Which biaxial strain in its plane gives Pt3SeS5 (single layer) the minimum direct gap we want

I ran rSCAN in VASP to find the biaxial strain in its plane at which Pt3SeS5 (single layer) reaches a minimum direct gap of 1.916 eV. The tolerance was 0.007 eV. I can only run it at 0, +0.75, +1.5 and +2.25 %.

The first run, at +1.5 %, gives 1.997 eV. The value is above the target. With a single run the direction is unclear, so I tried +0.75 %. That gives 2.051 eV. The linear estimate from the last two runs is about +2.63 %. I used +2.25 %, the closest setting, and got 1.918 eV. This is close enough to 1.916 eV. The search ends after three runs.